Using Quantum ESPRESSO at the PBEsol level, we search for the pressure at which LiI (rock salt) attains a Poisson's ratio of 0.2398, to within 0.0010. No settings other than 0, 1.5, 3 and 6 GPa were included in the calculations.

An initial run at 0 GPa yields 0.2288. With the extreme setting yielding an insufficient value in the first run, the remaining candidates all lie on a single side. The subsequent calculation at 3 GPa returns 0.2468. A straight line through the last two runs reaches the target at approximately 1.8 GPa. The nearest available setting, 1.5 GPa, gives 0.2393. This value meets the target within the tolerance, and no further calculations are required.